**Selecting from crystals of space group Pm by effective electron mass**

We seek, among 9 crystals of space group Pm, one with an effective electron mass of 0.562 mₑ (tolerance 0.020 mₑ). Candidates are calculated one by one with r2SCAN in VASP 6.6.1.

For reference, earlier calculations provide the band gap of every candidate:

| candidate | band gap (eV) |
|---|---|
| ZrSi7C8 | 1.679 |
| Si3CN4 | 1.309 |
| Al4In2As5P | 1.646 |
| Zn2TeSe | 1.497 |
| Cd2Ag4GeSnS8 | 0.885 |
| La2Sc2N3F3 | 1.798 |
| HfZnAl2N4 | 2.936 |
| Si5SnC6 | 1.221 |
| AlIn3P4 | 1.623 |

Earlier results for crystals of space group Pm show that those with a larger band gap mostly have a larger effective electron mass. This guides the choice.

1. The calculation for Al4In2As5P, taken first, gives 0.318 mₑ.
2. Too low. We therefore take La2Sc2N3F3, whose band gap is larger (1.798 eV), and obtain 0.955 mₑ.
3. Linearly, the target corresponds to a band gap of about 1.704 eV. Among the remaining crystals, ZrSi7C8, with 1.679 eV, is nearest. It gives 0.456 mₑ.

After three runs, the search ends without a match. The results and the guiding rule place the wanted band gap between 1.679 eV and 1.798 eV, but no remaining candidate lies within these bounds. Closest was ZrSi7C8, with 0.456 mₑ.